The goal is to find the strain along [111] under uniaxial stress that gives FeCo (CsCl type) a transverse strain of −0.21 %, within 0.04 %. Calculations with PBEsol in VASP 6.6.1 are used for this. We were limited to runs at -2, -1, +1 and +2 %.

At +2 %, the first run gives −0.44 %. So far the result is too low. Since a crystal that is stretched in one direction usually shrinks across it, the next setting should be −1 %. The run with −1 % gives 0.22 %.

A linear estimate from the last two runs puts the target near +1.0 %. The closest setting I can use is +1 %. The result there is −0.22 %. This result is within the tolerance of the target. The search ends here.

All runs are collected in the following table. They appear in the order in which they were done.

| strain (%) | transverse strain (%) |
|---|---|
| 2 | −0.44 |
| −1 | 0.22 |
| 1 | −0.22 |